This entry seeks the strain along [001] under uniaxial stress at which AgPt3 (Cmmm) has a density of 18.820 g/cm³. A deviation of 0.006 g/cm³ is accepted. The runs use PBEsol in SIESTA. Runs are available only at the following settings: -1.5, -1, -0.5 and 0 %.

A first calculation at -1.5 % yields 18.932 g/cm³. The value so far is too high. It is known that stretching a crystal usually lowers its density. The next setting is chosen on the side this points to. That setting is -1 %. It gives 18.898 g/cm³.

A straight line through the two latest points reaches the target at roughly +0.15 %. The setting 0 % comes closest. The run there gives 18.819 g/cm³. The tolerance is met. The search is complete after three runs.